Candidates among films that contain oxygen with a prescribed ionisation energy

Sought: a crystal among 16 films that contain oxygen whose ionisation energy is 4.7 eV, within 0.1 eV. The ionisation energy is obtained with PBEsol in VASP, for one candidate at a time.

Listed below, for each candidate, is the band gap as obtained in earlier calculations.

| candidate | crystal structure | film | band gap (eV) |
|---|---|---|---|
| AlInCu2O4(11-20) | R-3m | 6.1 Å | 0.354 |
| SiO2(110) | C222_1 | 4.3 Å | 5.490 |
| Ti2GeO6(001) | C2 | 5.9 Å | 3.376 |
| TiGeO4(100) | Pmn2_1 | 8.7 Å | 2.160 |
| CeO2(111) | fluorite | 12.5 Å | 1.924 |
| AlGa3O6(100) | – | 12 Å, Al at the surface | 2.547 |
| TaNbO5(100) | Pmn2_1 | 5.8 Å | 2.238 |
| Mg2Sn3O8(100) | C2/m | 14.8 Å | 2.455 |
| LaY3O6(010) | Cm | 3.7 Å | 2.831 |
| HfSnO4(010) | P2_1/m | 3.5 Å | 2.809 |
| AlGaO3(0001) | R-3 | 13.3 Å | 3.748 |
| TeO2(001) | P4_32_12 | 7.4 Å | 3.324 |
| Al2O3(0001) | – | 9 Å, Al at the surface | 4.861 |
| MgZnO2(100) | Pmn2_1 | 8.2 Å | 2.136 |
| Al2GaInO6(10-10) | P-3m1 | 5.5 Å | 1.712 |
| Zr3Sn2O10(110) | – | 7 Å, Sn at the surface | 2.640 |

Earlier results for films that contain oxygen show that those with a larger band gap mostly have a higher ionisation energy. This was used to guide the choice of candidates. The search begins with MgZnO2(100), which gives 5.7 eV. The last value lies above the target. Moving to a smaller band gap, Al2GaInO6(10-10) (1.712 eV) is calculated, and 6.3 eV is obtained. With Al2GaInO6(10-10), the search moves away from the target, contrary to the rule of thumb. The band gap is therefore not decisive on its own. The search is continued. Since the value is too high, a candidate with a smaller band gap is chosen. AlInCu2O4(11-20) (0.354 eV) gives 4.7 eV. AlInCu2O4(11-20) gives 4.7 eV and thus meets the target of 4.7 eV, after three runs in total.